The goal is a band gap of 0.9 eV, within 0.1 eV. There are 11 crystals that contain phosphorus to choose from, and each is calculated with HSE06 in VASP only when needed. The crystal structures were relaxed beforehand with PBE, a different method from the one used for these values.

Known in advance is the mean atomic mass of each candidate, as listed here:

| candidate | structure | mean atomic mass (u) |
|---|---|---|
| In2AsP | Cm | 83.9 |
| P2Te3 | Pnma | 88.9 |
| In3SbAsP | P3m1 | 95.4 |
| AlIn3P4 | P-43m | 61.9 |
| Mn3IrP | P-4m2 | 77.6 |
| Y4P2Se3 | P-43m | 72.7 |
| BP | zinc blende | 20.9 |
| Al4SbAs2P | P3m1 | 51.3 |
| AlIn4P5 | I-4 | 64.1 |
| Y4P2S3 | P-43m | 57.1 |
| AlInAsP | R3m | 61.9 |

In earlier results for crystals that contain phosphorus, crystals with a higher mean atomic mass mostly show a smaller band gap. That is the rule used here to select candidates.

The search begins with AlInAsP, whose band gap is 1.4 eV.

The result is too high, so the search moves to a higher mean atomic mass. For Mn3IrP, with 77.6 u, the value is 0.0 eV.

Taking a straight line through the last two points, the target falls at a mean atomic mass of about 67.5 u. Nearest among the rest is AlIn4P5 at 64.1 u, giving 1.7 eV.

Next, a linear estimate from the last two results gives a mean atomic mass of about 70.5 u, so Y4P2Se3 (72.7 u) is calculated. It gives 0.9 eV.

That is within the tolerance, so this crystal is the answer, found after four runs.